PBEsol calculations in GPAW are used to find the strain along [100] under uniaxial stress that gives V2CoSe4 (C2/m) a mean nearest-neighbour distance of 2.4014 Å. A result within 0.0005 Å counts as a match. The settings that can be computed are -1, 0, +1 and +2 %.

Starting at 0 % gives a value of 2.3978 Å.

The last result was too low. The choice of the next setting follows from the fact that stretching a crystal usually moves its atoms apart. That setting is +1 %. It yields 2.4011 Å.

The search ends here, after two runs. The result is within the tolerance.